Can one of 12 films with (10-10) faces reach an ionisation energy of 4.57 eV? A match within 0.06 eV counts. We test candidates one after another with PBE, run in Quantum ESPRESSO. Earlier calculations supply one number per candidate: its band gap. The table gives these numbers.

```
candidate             crystal structure              film  band gap (eV)
SiGe(10-10)                    wurtzite   6.8 Å, H-capped            1.1
BN(10-10)                      wurtzite             8.8 Å            3.8
Mg3Cd3Te2SeS3(10-10)               P31m            13.0 Å            1.8
SiGe3(10-10)                     P6_3mc  13.9 Å, H-capped            0.6
Pb6SeS5(10-10)                    P-3m1            11.1 Å            0.9
Al3In3Sb2AsP3(10-10)               P31m            18.9 Å            0.4
ZnO(10-10)                     wurtzite             8.5 Å            1.1
MgZnO2(10-10)                      R-3m             4.4 Å            0.9
ZnSe(10-10)                    wurtzite             3.5 Å            2.2
NaInO2(10-10)                      R-3m             5.7 Å            0.7
ZnS(10-10)                       P6_3mc            10.0 Å            1.9
V2Tl4O7(10-10)                    P-3m1            15.8 Å            2.7
```

The choice follows a trend seen in earlier results for films with (10-10) faces. In these crystals, the ionisation energy mostly rises with the band gap. A larger band gap usually means a higher ionisation energy. We start with MgZnO2(10-10). The result is 4.16 eV. To bring the value up, we need a larger band gap. SiGe(10-10) has 1.1 eV and gives 4.59 eV. SiGe(10-10) meets the target of 4.57 eV, with 4.59 eV. The search took two runs.